## Screening crystals of space group R-3m for a target band gap

Candidates: 10 crystals of space group R-3m. Target band gap 3.36 eV ± 0.20 eV. One calculation per candidate, r2SCAN, GPAW. Candidates with their formation energy, as calculated before:

```
candidate,formation energy (eV/atom)
TaWSi2,0.296
HfTiGe2,-0.606
Y4HfGe3O14,-3.109
CsLuS2,-2.114
Y4Ti3SnO14,-3.451
MgPt,-0.595
K2MgC2O6,-2.073
ZnSnSe2,-0.431
Rb4TeS,-1.202
MgZnO2,-2.242
```

Earlier results for crystals of space group R-3m show that a higher formation energy mostly goes with a smaller band gap. This guides the choice of candidates here.

HfTiGe2 first. Result 0.00 eV.

This is too low, so the next candidate has a lower formation energy: Y4HfGe3O14, with -3.109 eV/atom. It gives 3.96 eV.

Above target. The next candidate, MgZnO2, has a higher formation energy of -2.242 eV/atom and returns 3.39 eV.

This crystal fits. No further candidates checked.